Among 12 films that contain germanium, I searched for one with a minimum direct gap of 1.030 eV, within 0.100 eV. The calculations used PBE in Quantum ESPRESSO 7.5, one candidate per run. The mean nearest-neighbour distance of every candidate is already known from earlier calculations. I have listed them below.

| candidate | crystal structure | film | mean nearest-neighbour distance (Å) |
|---|---|---|---|
| RbKGeF6(11-20) | P3m1 | 8.8 Å | 2.035 |
| SiGeN2O(010) | Cc | 8.6 Å | 1.694 |
| HfGeN2O(010) | Cc | 9.3 Å | 1.827 |
| ZnGeN2(010) | Pna2_1 | 6.5 Å | 1.860 |
| BeGeAsP(11-20) | R3m | 7.6 Å | 2.230 |
| LiGeBO4(100) | I-4 | 9.1 Å | 1.578 |
| HgGeAsN(11-20) | P3m1 | 7.7 Å | 2.063 |
| SiGeO4(010) | Pc | 21.4 Å | 1.661 |
| Si5Ge2C(100) | I-4 | 10.5 Å | 2.130 |
| Na2ZnGeO4(010) | C2/m | 4.5 Å | 1.957 |
| Al4GeO8(001) | C2/m | 7.6 Å | 1.799 |
| CdGeN2(11-20) | R3m | 6.7 Å | 1.914 |

Among films that contain germanium, a larger mean nearest-neighbour distance mostly goes with a smaller minimum direct gap. That is what earlier results show. It guided my choice here.

1. Si5Ge2C(100) came first. Its minimum direct gap is 0.440 eV.
2. Too low, so I picked RbKGeF6(11-20), whose mean nearest-neighbour distance is smaller at 2.035 Å. Its result is 5.269 eV.
3. A straight line through the last two points suggests a mean nearest-neighbour distance of about 2.118 Å. So I took HgGeAsN(11-20), at 2.063 Å, the closest remaining match. That gives 1.040 eV.

That matches the target of 1.030 eV. The search ends with this crystal, after three runs.